# Dependence of the mean nearest-neighbour distance of NiCu (R-3m) on pressure, with a search for a set value

For NiCu (R-3m), the pressure is sought at which the mean nearest-neighbour distance comes to 2.487 Å, with a tolerance of 0.001 Å. Each run uses PBE as implemented in SIESTA 5.4.2. The available runs are restricted to the settings 0, 1.5, 3 and 4.5 GPa.

The first run, at 1.5 GPa, gives 2.496 Å.

It is known that pressure usually brings the atoms closer together. With the present value too high, the appropriate next setting is 3 GPa, and it gives 2.491 Å.

The last two results, joined by a straight line, reach the target at roughly 4.2 GPa. At 4.5 GPa, the nearest available setting, the result is 2.485 Å.

No setting meets the tolerance. The target of 2.487 Å lies between the results for the neighbouring settings 3 GPa and 4.5 GPa, but neither is close enough. The nearer of the two is 4.5 GPa, with 2.485 Å. Linear interpolation between the two results reaches the target at about 4.0 GPa.